### Biaxial strain in its plane and the work function of FeI2 (single layer)

This section determines the biaxial strain in its plane at which FeI2 (single layer) has a work function of 4.855 eV, within 0.004 eV, using PBEsol in GPAW. At present, runs can be set up at 0, +0.5, +1 and +2 % only.

The search begins at +2 %, which gives 4.917 eV. Because the opening run already used the outermost setting and came out too high, the search could move in one direction only. The next run used +1 %, with the result 4.876 eV. From a linear estimate through the last two runs, the target lies at about +0.49 %. The closest setting, +0.5 %, gives 4.855 eV. The target of 4.855 eV is met within the tolerance, and no further runs are needed.